# Which strain along [0001] under uniaxial stress gives Ga5InAs6 (P3m1) the required mean nearest-neighbour distance

We search for the strain along [0001] under uniaxial stress that brings the mean nearest-neighbour distance of Ga5InAs6 (P3m1) to 2.458 Å within 0.002 Å, using PBEsol in GPAW 26.7.0. The available runs cover -3, -2, -1 and 0 % and no settings in between.

Starting at −1 %, the result is 2.469 Å.
The current result is too high, and stretching a crystal usually moves its atoms apart. The search therefore tries −3 % next and obtains 2.448 Å.
A linear estimate from the last two results points to roughly −2.0 %, so the next run goes to −2 %, the closest available setting, and returns 2.458 Å.
This lies within the tolerance around the target of 2.458 Å, so the search stops after three runs.